The task: find one of 11 single layers whose effective hole mass is 0.465 mₑ, within 0.080 mₑ. We calculate candidates one by one with PBE in FLEUR. The geometries are those relaxed with PBEsol, not with the method used for the values. We already know the band gap of every candidate from earlier calculations. Here they are.

| candidate | band gap (eV) |
|---|---|
| PbCl2 | 3.1 |
| ScBCO | 0.5 |
| NaBiCl4 | 2.9 |
| SnIBr | 2.2 |
| LiBiCl4 | 2.9 |
| KBiCl4 | 2.8 |
| SrIBr | 4.5 |
| WO2 | 1.5 |
| HfSn2S6 | 1.0 |
| PbIBr | 2.7 |
| InBCO | 0.8 |

For single layers, earlier results link the two properties: when the band gap is larger, the effective hole mass is mostly larger. We choose candidates with this in mind. First we calculate PbCl2. We get 1.859 mₑ. Above the target. Next comes WO2, with a smaller band gap of 1.5 eV. It gives 0.786 mₑ. A straight line through the last two results puts the target at a band gap of about 1.0 eV. HfSn2S6 comes nearest among those left, with 1.0 eV. It gives 0.418 mₑ. So this crystal is the one we want. The search ends.